Which strain along [001] under uniaxial stress brings the uniaxial stress of LaAlO3 (I4/mcm) to -8.0 GPa, give or take 0.7 GPa? The calculations below, done with PBE in VASP, settle it. As for the grid, it covers -3, -1.5, +1.5 and +3 % and nothing in between, since no other settings could be run.

I began at -1.5 % and got -3.8 GPa. So far the result is too high, and more stretching needs more tensile stress. That points to -3 %, and running it gave -8.1 GPa.

With that, the target is met within tolerance and no further runs are needed. By interpolation between the runs, the setting for exactly -8.0 GPa is near -2.97 %.